A worked example: biaxial strain in the (11-20) plane and the density of Ga7Sb3P4 (R3m)

For Ga7Sb3P4 (R3m), we look for the biaxial strain in the (11-20) plane that gives a density of 4.74 g/cm³ (within 0.01 g/cm³). Calculations with PET-OMat-S in UPET 0.3.1 will tell us. Runs are possible at -1.5, -0.75, 0, +0.75 and +1.5 %, and at no other setting.

Our starting point is +1.5 %. There the value is 4.61 g/cm³.

Physics tells us that stretching a crystal usually lowers its density. The value is too low, so we step to +0.75 %. The result is 4.66 g/cm³.

A linear estimate from the last two runs puts the target near -0.45 %. We take the closest setting we have, -0.75 %. The result is 4.76 g/cm³.

Now the target is bracketed. It falls between the values at -0.75 % and +0.75 %. We run at 0 %, in between. The result is 4.71 g/cm³.

No setting reaches the target. The target of 4.74 g/cm³ lies between the results for -0.75 % and 0 %, which are neighbours, but neither is within the tolerance. The closest is -0.75 %, with 4.76 g/cm³. A straight line between the two results reaches the target at about -0.45 %.